Which of 10 crystals that contain arsenic has a band gap of 2.37 eV, within 0.06 eV? We calculate the band gap of one candidate at a time with LAK in VASP. The structures come from an earlier relaxation with r2SCAN.

We already know the mean atomic mass for all candidates. Here are the values.

| candidate | mean atomic mass (u) |
|---|---|
| SrAgAs (P6_3/mmc) | 90.1 |
| TaNbAsP (Cm) | 94.9 |
| Al5GaSb2As4 (Pmm2) | 62.3 |
| Ga4BiAs3 (Pmm2) | 89.1 |
| In6BAs2P5 (I4mm) | 71.7 |
| InAs (zinc blende) | 94.9 |
| NbAs (P6_3/mmc) | 83.9 |
| GaAs (wurtzite) | 72.3 |
| AlAs (wurtzite) | 51.0 |
| Sc2In2As3F3 (C2) | 60.1 |

Among crystals that contain arsenic, a higher mean atomic mass mostly goes with a smaller band gap, according to earlier results. The search uses this to pick its next candidate.

For NbAs, the first candidate, the calculation returns 0.00 eV. That is too low, so we pick a crystal with a lower mean atomic mass: AlAs, with 51.0 u. It gives 2.38 eV. That matches the target of 2.37 eV, and the search ends after two runs.